Using PySCF 2.15.1 with LDA, we search for the number of layers at which the band gap of CdCl2 (R-3m) equals 3.16 eV to within 0.03 eV. All structures had first been relaxed with PBE+D3(BJ), and the calculations were then done on those structures. The settings open to us are limited to 1, 2, 3 and 5 layers, so only these can be considered.

We begin at 3 layers, which gives 3.30 eV.

The result exceeds the target, and we do not yet know which way to go. So we try 5 layers, where the value is 3.18 eV. With this, the target of 3.16 eV is met within the tolerance, and we stop.